**Density of NbP (I4_1md) as a function of share of P replaced by As**

The question addressed here is at which share of P replaced by As the density of NbP (I4_1md) comes to 6.80 g/cm³, allowing a deviation of 0.07 g/cm³. Calculations with SevenNet-l3i5, run in SevenNet 0.13.0, are used to answer it. Because runs are possible only at 0, 25, 50, 75 and 100 %, any setting outside this list lies beyond what the data set can address.

The initial run is made at 50 % and gives 7.13 g/cm³. This is too high, and a single run does not show which way to move, so a second run is made at 0 %, which gives 6.38 g/cm³. A linear estimate from the last two runs places the target near 28 %, so the next run is made at the nearest available setting, 25 %. It yields 6.76 g/cm³. With this the search was complete, since the result is within the tolerance.